The question here is at which strain along [110] under uniaxial stress the mean nearest-neighbour distance of Ba2HfTiO6 (P4/mmm) reaches 2.179 Å, within 0.001 Å. We'll answer it with PET-OMat-S+D3(BJ) calculations in UPET. We can only run it at -3, -2, -1 and 0 %, so those are the settings to pick from.

The first run, at 0 %, gives 2.184 Å. We know that stretching a crystal usually moves its atoms apart. With the current value too high, the sensible next step is −2 %, and that gives 2.178 Å. This is close enough to 2.179 Å, within the tolerance, so the search is done after two runs. Interpolated between the runs, the setting for exactly 2.179 Å would be around −1.67 %.